Which of the crystals that contain tin reaches a wanted minimum direct gap

Which of 15 crystals that contain tin has a minimum direct gap of 3.83 eV, within 0.10 eV? I calculate the minimum direct gap with SCAN in VASP, one candidate at a time.

The table gives the mean nearest-neighbour distance of each candidate, taken from earlier calculations.

```
candidate           mean nearest-neighbour distance (Å)
Cs2SnBr6 (Fm-3m)                                 2.8986
Si2Sn (I4_1/amd)                                 2.4583
HfSnO3 (P4mm)                                    2.0789
Si6GeSn5 (Cm)                                    2.4630
SrCaSn2O6 (P4/mmm)                               2.1843
GeSn5N8 (F-43m)                                  2.0561
SnSiO4 (Cc)                                      1.6663
SiSn (P-6m2)                                     2.4794
Ba2ZrSnO6 (P4/mmm)                               2.2433
SnPbBi2O6 (Pmm2)                                 2.1377
Si5GeSn2 (Cmm2)                                  2.4380
SnO2 (rutile)                                    2.0569
Cs2SnI6 (Fm-3m)                                  3.1668
Sn3N4 (I-43d)                                    2.0531
BaTi2SnO6 (P4/mmm)                               2.1293
```

Among crystals that contain tin, those with a larger mean nearest-neighbour distance have mostly shown a smaller minimum direct gap in earlier results. I relied on this when selecting candidates.

1. For Cs2SnBr6, the first candidate, I get 1.75 eV.
2. The last result falls short, so I turn to Ba2ZrSnO6, whose mean nearest-neighbour distance of 2.2433 Å is smaller. This gives 3.27 eV.
3. A linear estimate gives a mean nearest-neighbour distance of about 2.0019 Å. The nearest remaining candidate is Sn3N4 with 2.0531 Å, and its result is 0.46 eV.
4. The result for Sn3N4 moved away from the target, against the rule of thumb, so the mean nearest-neighbour distance is not all that counts. I continue the search. To bring the value up, I pick SnSiO4, with a smaller mean nearest-neighbour distance (1.6663 Å), and get 3.82 eV.

So this crystal is the one I was looking for, found after four runs.